Calculations at the PBE level in GPAW 26.7.0 are used here to find at which pressure the lattice parameter a of AlNi2W (Heusler) equals 5.8044 Å, within 0.0060 Å. The available settings are 0, 4, 8, 12 and 16 GPa, and runs at settings in between are not possible.

A first run at 8 GPa comes out at 5.8452 Å. So far the result is too high. It is known that pressure usually shortens the lattice parameters. Following this, the search moves to 16 GPa and obtains 5.7866 Å. A straight line through the last two runs reaches the target at about 13.6 GPa. The nearest available setting is 12 GPa, which gives 5.8149 Å. Neither 12 GPa nor 16 GPa is close enough, although these neighbouring settings give results on either side of 5.8044 Å. Of the two, 12 GPa is closer, at 5.8149 Å. A linear estimate between them reaches the target at roughly 13.5 GPa.